Which of 12 crystals of three elements has a Debye temperature of 185 K, within 20 K? The Debye temperature is calculated with SevenNet-0 in SevenNet, one candidate at a time. Each candidate is listed below with its mean atomic mass, which is already known.

| candidate | mean atomic mass (u) |
|---|---|
| Zr6TiTe2 (P-62m) | 94.5 |
| Sn3PbS4 (Pm-3m) | 86.4 |
| HfCrC2 (R-3m) | 63.6 |
| ZrNb3N4 (P-6m2) | 53.2 |
| Mg2Cu3O5 (Imm2) | 31.9 |
| Ti4NbN5 (Immm) | 35.4 |
| NiAgSn2 (P-3m1) | 101.0 |
| MgZnS2 (P4/mmm) | 38.5 |
| Mg3Cd5O8 (Pm) | 47.7 |
| MgTa2O6 (Cmmm) | 53.6 |
| TaNbV4 (F-43m) | 79.6 |
| Sc3In2N5 (I4/mmm) | 43.5 |

The choice of candidates follows a trend seen in earlier results for crystals of three elements, where a higher mean atomic mass mostly goes with a lower Debye temperature. For ZrNb3N4, the first candidate, the Debye temperature comes out as 523 K. With the result too high, the search turns to a higher mean atomic mass. Zr6TiTe2, with 94.5 u, gives 229 K. Drawing a straight line through the two latest results gives a mean atomic mass of roughly 100.7 u. Among the candidates left, NiAgSn2 (101.0 u) is closest and gives 198 K. This matches the target within the tolerance, so this crystal is the one sought.